Identification of a crystal with a given minimum direct gap among crystals of space group Cm that contain phosphorus

The aim is to identify, among 15 crystals of space group Cm that contain phosphorus, a crystal with a minimum direct gap within 0.050 eV of 1.296 eV. The minimum direct gap is obtained with PBEsol in the unnamed code for a single candidate at a time.

The formation energy of each candidate, known from earlier calculations, is listed in the table below.

| candidate | formation energy (eV/atom) |
|---|---|
| Al5In3P8 | -0.4278 |
| Ga4SbP3 | -0.2894 |
| AlGa5As2P4 | -0.3943 |
| AlGa5As3P3 | -0.3712 |
| Ga4AsP3 | -0.3798 |
| AlGa4InAs2P4 | -0.3575 |
| Ga6As5P | -0.3252 |
| Al2B4Sb2As3P | 0.0837 |
| AlGa3P2N2 | -0.4087 |
| AlIn5As2P4 | -0.2520 |
| Al4AsP3 | -0.5389 |
| B4SbAsP2 | -0.0431 |
| In4AsP3 | -0.2009 |
| AlGaIn3P5 | -0.3117 |
| Al2In3SbP4 | -0.2635 |

Earlier results for crystals of space group Cm that contain phosphorus show that those with a higher formation energy mostly have a smaller minimum direct gap. This guides the choice of candidates.

In4AsP3 is calculated first and gives 0.287 eV. The value lies below the target. The search therefore turns to Al4AsP3, whose formation energy of -0.5389 eV/atom is lower, and obtains 1.590 eV. The last two results, joined by a straight line, suggest a formation energy of about -0.4626 eV/atom. Among the candidates not yet calculated, Al5In3P8 (-0.4278 eV/atom) is closest. It gives 1.503 eV. Since the value is too high, AlGa4InAs2P4 is calculated next, its formation energy (-0.3575 eV/atom) being higher. The result is 1.188 eV. According to a linear estimate, a formation energy of approximately -0.3816 eV/atom should meet the target. The nearest of the remaining crystals is Ga4AsP3, whose formation energy is -0.3798 eV/atom, and the calculation gives 1.325 eV. This crystal therefore meets the requirement, and the search ends.